## The hunt through crystals that contain vanadium for a given band gap

Among 9 crystals that contain vanadium, we look for one whose band gap is 0.64 eV, give or take 0.10 eV, using G0W0@PBE in VASP to calculate one candidate after another. Before these calculations, the crystal structures were relaxed with r2SCAN. The mean atomic masses of all candidates are known from the start:

| candidate | structure | mean atomic mass (u) |
|---|---|---|
| LiLaV2O7 | I-4m2 | 32.7 |
| VCr | CsCl type | 51.5 |
| Na3VSe4 | I-43m | 54.5 |
| V2Cd2O7 | C2/m | 39.9 |
| VRe | CsCl type | 118.6 |
| V2Zn2O7 | C2/m | 31.3 |
| V2Fe2BiAs | P-4m2 | 82.9 |
| TaVO5 | Pm | 44.6 |
| VIrSi | half-Heusler | 90.4 |

Among crystals that contain vanadium, a higher mean atomic mass has mostly gone with a smaller band gap in earlier results, and the search uses this to pick candidates.

The search starts with V2Cd2O7, whose band gap turns out to be 4.32 eV. That is too high, so the next candidate should have a higher mean atomic mass: VRe, at 118.6 u. It gives 0.00 eV. Since the result is too low, the search turns to VIrSi, whose mean atomic mass is lower at 90.4 u. Its result is 0.67 eV. This is the crystal the search was looking for, found after three runs.